### Matching a target maximum zone-centre phonon frequency without LO shift within a set of crystals of space group C2

Using MACE-MPA-0+D3(BJ) in MACE, we work through 12 crystals of space group C2, one at a time, in search of a maximum zone-centre phonon frequency without LO shift of 320.43 cm⁻¹ within 30.00 cm⁻¹. We start from the known mean atomic mass of the candidates, listed below.

```
candidate     mean atomic mass (u)
P4S3O3                          27
GeC2O6                          21
SiPbCl6                         56
SiPbBr6                         89
Al2Ag2SeS3                      56
HfTiI8                         124
ZrHf2Ti2S10                     58
Ti2GeO6                         29
LuYSi2O7                        39
SiPbI6                         125
Na2Al2SeS3                      34
Cs2Ag2SiGeO6                    57
```

Among crystals of space group C2, a higher mean atomic mass mostly goes with a lower maximum zone-centre phonon frequency without LO shift, according to earlier results. The search uses this to pick the next candidate.

Our first calculation, for SiPbCl6, gives a maximum zone-centre phonon frequency without LO shift of 374.20 cm⁻¹. Since the result is too high, the next candidate has a higher mean atomic mass. We choose ZrHf2Ti2S10 (58 u) and obtain 339.73 cm⁻¹. With this value within the tolerance, the search has found its crystal after two runs.